## Selection of films that contain barium by ionisation energy

Which of 15 films that contain barium has an ionisation energy of 7.18 eV, within 0.10 eV? The ionisation energy is calculated for one candidate at a time with HSE06@PBE in GPAW. r2SCAN was used for the preceding structure relaxation. Earlier calculations give the band gap of each candidate. They are listed below.

| candidate | crystal structure | film | band gap (eV) |
|---|---|---|---|
| BaWO4(001) | I4_1/a | 6.3 Å | 6.454 |
| BaH2(100) | Pnma | 6.6 Å | 3.644 |
| BaTeO3(001) | P2_1/m | 6.8 Å | 4.991 |
| Ba2YNbO6(110) | Fm-3m | 9.0 Å | 3.850 |
| BaO2(001) | I4/mmm | 16.9 Å | 4.021 |
| BaCSNCl(010) | P2_1/m | 4.6 Å | 5.356 |
| Ba2MgSO6(110) | Fm-3m | 5.5 Å | 3.147 |
| BaCd2As2(10-11) | P-3m1 | 13.9 Å | 0.919 |
| BaSe(110) | rock salt | 9.3 Å | 2.808 |
| BaCd2P2(11-20) | P-3m1 | 8.9 Å | 1.346 |
| BaNa2S2(11-20) | P-3m1 | 13.6 Å | 3.418 |
| BaSrTe2(001) | – | 13 Å, Ba at the surface | 2.339 |
| Ba3P4(010) | Fdd2 | 4.6 Å | 1.616 |
| BaSe2(010) | C2/c | 7.2 Å | 1.610 |
| BaSnS2(010) | P2_1/c | 18.1 Å | 2.508 |

Among films that contain barium, those with a larger band gap mostly have a higher ionisation energy. The search uses this as a guide.

The search starts with BaCd2As2(10-11). The result is 4.64 eV. The value falls short. Moving to a larger band gap, the next candidate is BaO2(001) (4.021 eV). It gives 5.72 eV. Below the target. The search turns to BaWO4(001), whose band gap is 6.454 eV, a larger value. Its result is 7.94 eV. Linear estimate from the last two results: band gap of about 5.621 eV. Nearest remaining candidate: BaCSNCl(010), at 5.356 eV. Result: 7.17 eV. That is close enough to 7.18 eV. This crystal is the one looked for.